Calculations with PET-OMat-S in UPET are used to determine the biaxial strain in the (001) plane at which Si2SnC3 (Cm) reaches a density of 4.780 g/cm³, allowing a deviation of 0.010 g/cm³. Calculations are available only at -1.5, -0.75, 0, +0.75 and +1.5 %, so the answer can be given only in terms of these settings.

A first calculation at 0 % gives a value of 4.722 g/cm³. It is established that stretching a crystal usually lowers its density. As the value found up to this point is too low, the search continued at -0.75 %, where the calculation gave 4.783 g/cm³. Since this agrees with the target of 4.780 g/cm³ within the tolerance, no further runs are needed. Interpolation between the calculated points places the setting for exactly 4.780 g/cm³ at about -0.713 %.